### Which of the point defects in crystals that contain tantalum has the wanted change in volume per atom

This section searches 11 point defects in crystals that contain tantalum for a change in volume per atom of -0.91 %, with a tolerance of 0.08 %. The calculations use PBE+D3(BJ) in the unnamed plane-wave code and proceed candidate by candidate.

The following table gives the distance to the site's neighbours of the candidates. The values come from earlier calculations.

```
candidate    crystal structure                      defect  mean distance to neighbours (Å)
Ta2WMoS8                    Cm  Cl-doped, cell of 24 atoms                            2.500
Ta2Mo2Te3S5                 Cm   P-doped, cell of 24 atoms                            2.451
TaWSe2S2                  P3m1  Bi-doped, cell of 24 atoms                            2.904
TaMoTeS3                  P3m1   V-doped, cell of 24 atoms                            2.404
TaWSeS3                   P3m1                      25% Nb                            2.512
TaPt3Se6S2                  Pm   N-doped, cell of 36 atoms                            2.080
TaMoS4                   P-6m2                    6.25% Cl                            2.481
TaNbTe2S2                P-6m2                    12.5% Br                            2.646
TaS3                    P2_1/m   P-doped, cell of 48 atoms                            2.476
HfTaSe3S                    Cm                      25% Sb                            2.858
TaNbW2S8                    Cm  Mo-doped, cell of 24 atoms                            2.421
```

Earlier results for point defects in crystals that contain tantalum show that those with a larger distance to the site's neighbours mostly have a larger change in volume per atom. This trend guides the choice of the next candidate.

For TaNbTe2S2 with 12.5% Br, the first candidate, the calculation yields 0.37 %.

The value lies above the target. A smaller distance to the site's neighbours is called for, and V-doped TaMoTeS3, at 2.404 Å, gives -1.26 %.

A straight line through the last two results puts the target at a distance to the site's neighbours of about 2.456 Å. Among the remaining candidates, P-doped Ta2Mo2Te3S5 comes nearest with 2.451 Å, and it gives -0.96 %.

This lies within the tolerance. This crystal is the one that was sought.